The task is to find the strain along [001] under uniaxial stress at which La2AlRuO6 (I4/m) has a uniaxial stress of 2.443 GPa, within 0.600 GPa. Calculations with PBE in the unnamed code provide the answer. Only the settings -2.4, -1.2, +1.2 and +2.4 % are available for runs.

You start at -2.4 % and obtain -6.599 GPa. The current value is too low. From physics we know that more stretching needs more tensile stress, so +1.2 % is the sensible next choice. It yields 2.585 GPa. With this result the search is complete.